Finding the thickness of a film with (10-10) faces that gives HfNbAlC (P-3m1) the wanted density of states near the Fermi level

Using r2SCAN in the unnamed code, we look for the thickness of a film with (10-10) faces at which HfNbAlC (P-3m1) reaches a density of states near the Fermi level of 0.487 states/eV per atom, allowing 0.008 states/eV per atom either way. The crystal structures had been relaxed with PBE before these calculations. The available settings are 5.5, 8.3, 11.1 and 13.9 Å, and no others can be run.

At 8.3 Å, the first calculation gives 0.551 states/eV per atom. The value is too high, but one run does not show the direction. We try 13.9 Å next and get 0.491 states/eV per atom. This is close enough to the target of 0.487 states/eV per atom, which ends the search after two runs.